Finding a crystal with a given density among crystals of three elements

Which of 11 crystals of three elements has a density of 5.36 g/cm³, within 0.20 g/cm³? We calculate the density one candidate at a time with SevenNet-0 in SevenNet 0.13.0. For guidance, the known mean atomic mass of every candidate is listed here.

```
candidate  structure  mean atomic mass (u)
Hf3GeO8         Cmmm                  61.3
Sc3InO6           R3                  34.6
ZrHf3O8           P1                  62.9
Co6WMo        P4/mmm                  79.2
Al5Co2Ru3       P2/m                  55.6
Al5Rh2Ru3     P4/mmm                  64.4
Al3InP4        P-43m                  40.0
Ti7C2N5         C2/m                  30.7
HfSnO4        P2_1/m                  60.2
ZrHfSi2       P2_1/m                  81.5
YAlO3            R3m                  32.8
```

For crystals of three elements, earlier results mostly pair a higher mean atomic mass with a higher density. Candidates are picked with this in mind.

First up is Hf3GeO8: 9.63 g/cm³. Too high. Moving to a lower mean atomic mass, we try Ti7C2N5 (30.7 u) and get 5.23 g/cm³. That matches the target of 5.36 g/cm³, and the search among crystals stops here.